Li6TeO6 (R-3): vary biaxial strain in the (0001) plane until the minimum direct gap is 2.983 eV (tolerance 0.010 eV). Calculated with PBEsol using CP2K. Structures relaxed beforehand with PBE. Runs are available only at 0, +1.2, +2.4 and +3.6 %.

Start at 0 %. Result: 3.169 eV. Result of the first run is above the target. That run already sat at the limit of the range, so the search can only move one way. +2.4 % gives 3.043 eV. Estimate by straight line: +3.5 %. Next run at +3.6 %: 2.977 eV. That meets the tolerance. No further runs needed.